### Which share of Zn replaced by Cd gives ZnCo2Si (P4/mmm) the volume per atom we want?

The task is to find the share of Zn replaced by Cd at which ZnCo2Si (P4/mmm) has a volume per atom of 12.7 Å³, within 0.1 Å³. I use SevenNet-0 in SevenNet for the calculations. Runs are available at 0, 33.3, 66.7 and 100 % and at no other setting.

I begin with 0 %, which yields 11.4 Å³.

Because the first setting was already the last one available in its direction, a value that is too low leaves me with one side to search. I pick 66.7 % and obtain 12.5 Å³.

Still not far enough, although the direction is right. The run at 100 % gives 13.0 Å³.

The search ends without a match. The target of 12.7 Å³ lies between the results for 66.7 % and 100 %, which are neighbours, yet both miss the tolerance. I report 66.7 % as the closest, with 12.5 Å³. Interpolating linearly between the two gives about 80 %.

The table below lists all the runs I have just described, in the order in which I made them.

```
share replaced (%)	volume per atom (Å³)
0	11.4
66.7	12.5
100	13.0
```